Finding the pressure at which TiSi5N8 (I-4) reaches a target minimum direct gap

To answer at which pressure the minimum direct gap of TiSi5N8 (I-4) reaches 4.26 eV within 0.01 eV, runs with HSE06 in VASP are carried out. Prior to the calculations reported here, each structure was relaxed with LDA. Within this work, runs are possible at 0, 3, 6 and 9 GPa and at no other settings.

With 6 GPa as the first setting, the result is 4.33 eV. Since the value is too high and one run alone cannot show the direction, a second run follows at 3 GPa, giving 4.30 eV.

According to a linear estimate from the last two runs, the target lies near −1.0 GPa. The closest available setting, 0 GPa, gives 4.26 eV. This is within the tolerance, so the search ends here.